## Searching crystals of four elements for a chosen bulk modulus

We search 14 crystals of four elements for one with a bulk modulus of 169.09 GPa, within 5.00 GPa. One candidate at a time is calculated with MACE-MPA-0+D3(BJ) in MACE.

Each candidate's volume per atom is known from earlier calculations. The values are:

```json
[
  {"candidate": "BaSr2Hf3O9 (P4/mmm)", "volume per atom (Å³)": 14.2},
  {"candidate": "Al5InAs3P3 (P1)", "volume per atom (Å³)": 22.2},
  {"candidate": "Ba2SeSO6 (Pm)", "volume per atom (Å³)": 17.2},
  {"candidate": "Hf2AsBrO2 (P2_1)", "volume per atom (Å³)": 16.2},
  {"candidate": "AlGaInP3 (C222)", "volume per atom (Å³)": 22.0},
  {"candidate": "GdAlGa2O6 (Cm)", "volume per atom (Å³)": 12.3},
  {"candidate": "Sr6GeSnO2 (Pmma)", "volume per atom (Å³)": 25.7},
  {"candidate": "Y2Sc3GaN6 (Cm)", "volume per atom (Å³)": 12.1},
  {"candidate": "Al2In2Bi3P (Pmm2)", "volume per atom (Å³)": 31.1},
  {"candidate": "KYSi2O6 (I-42m)", "volume per atom (Å³)": 9.4},
  {"candidate": "TiPbBi2O6 (R3)", "volume per atom (Å³)": 15.1},
  {"candidate": "ScInCu2O4 (P312)", "volume per atom (Å³)": 13.5},
  {"candidate": "BiSb3Te4Se2 (Pm)", "volume per atom (Å³)": 30.5},
  {"candidate": "NbReWS6 (Cm)", "volume per atom (Å³)": 18.2}
]
```

Earlier results for crystals of four elements show that those with a larger volume per atom mostly have a lower bulk modulus. This rule guides the choice of the next candidate.

The first calculation is for Al5InAs3P3 and gives 91.42 GPa. This is too low, so the next candidate should have a smaller volume per atom. We take ScInCu2O4, whose volume per atom is 13.5 Å³. It gives 130.17 GPa. Too low. Following the rule of thumb, we pick KYSi2O6, with a smaller volume per atom of 9.4 Å³. The result is 228.19 GPa. Linear estimate from the last two results: volume per atom about 11.9 Å³. The nearest remaining candidate, Y2Sc3GaN6 at 12.1 Å³, gives 168.30 GPa. No further crystals need to be checked, because this result is within the tolerance. This crystal is the one that was looked for.